The aim was a density of 9.419 g/cm³ for Cu3Sn (Pmmn), within 0.010 g/cm³, by adjusting the biaxial strain in the (001) plane. All runs were LDA calculations in SIESTA. The set-up only allows runs at -2.4, -1.2, 0, +1.2 and +2.4 %, so I can't check any intermediate values.

To begin with I did a run at 0 % and got 9.536 g/cm³. Because stretching a crystal usually lowers its density, a value that is too high tells you which side of the range to search. I therefore went to +1.2 % and got 9.470 g/cm³.

Drawing a straight line through the last two results gives about +2.1 % for the target. The closest setting I could use was +2.4 %, and there the result was 9.413 g/cm³. That falls within the tolerance, so no further runs were needed.